Finding the pressure that gives Al2Ga3Sb2As3 (I-4m2) the wanted lattice parameter a

Task: find the pressure at which the lattice parameter a of Al2Ga3Sb2As3 (I-4m2) reaches 4.2075 Å, within 0.0060 Å. We answer this with PBE calculations in VASP. Pick the setting from this list: 0, 1.5, 3 and 6 GPa. Other values cannot be run.

We start at 3 GPa. The result is 4.1366 Å. So far the result is too low. We use a known fact here: pressure usually shortens the lattice parameters. This points to 0 GPa, which gives 4.2042 Å. The result is within the tolerance. The search is done.